### A screen of crystals of four elements by effective electron mass

The aim is to find, among 10 crystals of four elements, a crystal with an effective electron mass of 0.75 mₑ within 0.02 mₑ. Candidates are calculated one after another with PBEsol in SIESTA. The band gap of each candidate is known from earlier calculations and is listed below.

```
candidate,structure,band gap (eV)
Mg2AlAgSe4,I-42m,1.792
LuYAl2O6,Imm2,4.437
Na2CaSiO4,I-42m,3.804
Ca3CdI2N2,Cmm2,0.476
MgGeSeS,R3m,0.915
BaCaHf2O6,P4/mmm,3.529
Al4SbAs2P,R3m,0.394
Sc2SnPbO6,R3,2.226
Sr3Zr2SnO9,Cmmm,3.729
Al3In2AsP4,R3m,1.295
```

Earlier results for crystals of four elements show that those with a larger band gap mostly have a larger effective electron mass. This guides the choice of candidates.

Calculating BaCaHf2O6 first gives an effective electron mass of 0.46 mₑ. The value falls short of the target, so the next choice is LuYAl2O6, whose band gap is larger at 4.437 eV. Its result is 0.77 mₑ. This crystal meets the target within the tolerance, which ends the search after two runs.